This section searches for the biaxial strain in the (0001) plane that brings the mean nearest-neighbour distance of Si4PbC5 (R3m) to 1.911 Å, to within 0.001 Å, using PBE+D3 calculations in CP2K 2026.2. The choice is limited to -1.2, 0, +1.2 and +2.4 %, since these are the only settings at which runs can be made.

At 0 %, the first run yields 1.906 Å. It is known that stretching a crystal usually moves its atoms apart. As the value obtained so far is too low, the search moves to +2.4 %, and the result there is 1.915 Å.

Following a straight line through the last two runs, the target lies near +1.3 %. The next run uses +1.2 %, the nearest setting, and gives 1.911 Å. This is close enough to the target to fall within the tolerance, and the search finishes with three runs.

Below, the same runs are summarized in a single table, ordered as they were carried out.

| strain (%) | mean nearest-neighbour distance (Å) |
|---|---|
| 0 | 1.906 |
| 2.4 | 1.915 |
| 1.2 | 1.911 |